Screening of films that contain silicon for a target density of states near the Fermi level

The search concerned 14 films that contain silicon. A density of states near the Fermi level of 0.388 states/eV per atom, with a tolerance of 0.020 states/eV per atom, was to be found, and the candidates were calculated one at a time at the PBEsol level with Quantum ESPRESSO 7.5.

From earlier calculations, the following values of mean nearest-neighbour distance are available for the candidates.

```
candidate,crystal structure,film,mean nearest-neighbour distance (Å)
ZrSi(100),Pnma,13.9 Å,2.566
TiVSi4(110),F222,6.1 Å,2.436
Ta2MoSi6(001),C222,6.5 Å,2.555
TiSiGe(010),C2/c,16.7 Å,2.552
TiPdSi2(001),P2_1/m,13.7 Å,2.424
Co2NiSi6(100),Immm,3.8 Å,2.277
TaNiSi(110),half-Heusler,9.9 Å,2.374
Nb2SiAsP2(100),–,"8 Å, Si at the surface",2.394
TiSi(010),Pnma,7.2 Å,2.435
TiMoSi2(010),P2_1/m,6.0 Å,2.434
LaRu3SiSb(11-20),P-6m2,8.6 Å,2.574
ScVSi2Ge2(010),Amm2,3.6 Å,2.499
Ti2Pt2Si3Ge(010),–,"11 Å, Ge at the surface",2.510
Pd2SiGe(100),Pmn2_1,3.4 Å,2.329
```

Since, for films that contain silicon, a larger mean nearest-neighbour distance has mostly been accompanied by a higher density of states near the Fermi level in earlier results, candidates are chosen with this in view. Nb2SiAsP2(100) was calculated first, yielding a density of states near the Fermi level of 0.452 states/eV per atom. A result above the target was obtained, so TaNiSi(110) was selected, having a smaller mean nearest-neighbour distance of 2.374 Å. The calculation gave 0.380 states/eV per atom. This crystal is therefore the one that was sought, and the search is ended.